Band gap among crystals of space group P4_2/mnm

The aim is to identify, among 10 crystals of space group P4_2/mnm, a crystal with a band gap within 0.10 eV of 2.22 eV. The band gap is obtained with PBEsol in the unnamed plane-wave code for a single candidate at a time.

For each of the candidates, the shortest interatomic distance is already known from previous calculations and is shown below.

```
candidate	shortest distance (Å)
ZnS	2.294
BAs	2.045
In3Ru	2.645
AlN	1.867
InP	2.526
BN	1.533
GaAs	2.436
GaN	1.917
Zr2N	2.248
WTe2	2.659
```

The selection is guided by a trend found earlier for crystals of space group P4_2/mnm: those with a larger shortest interatomic distance tend to have a smaller band gap.

The first candidate is InP, for which the band gap comes out as 0.71 eV. This is too low, so a crystal with a smaller shortest interatomic distance is taken next: ZnS, whose shortest interatomic distance is 2.294 Å. It gives 2.24 eV. This crystal therefore meets the requirement, and the search ends.